Using VASP with EV93, we search for the biaxial strain in the (001) plane at which the birefringence of BaO (rock salt) equals 0.0323 to within 0.0030. The crystal structures were not relaxed with the same method. That step had already been done with r2SCAN. Keep in mind that runs are possible at -2.4, -1.2, 0, +1.2 and +2.4 % and at no other settings.

We start with 0 % and obtain 0.0000. This is too low, and a single run does not tell us which way to go, so we make a second run at +2.4 %. It gives 0.0332. This value is close enough to the target, so the search is finished. Between the runs, a value of exactly 0.0323 would be expected at roughly +2.33 %.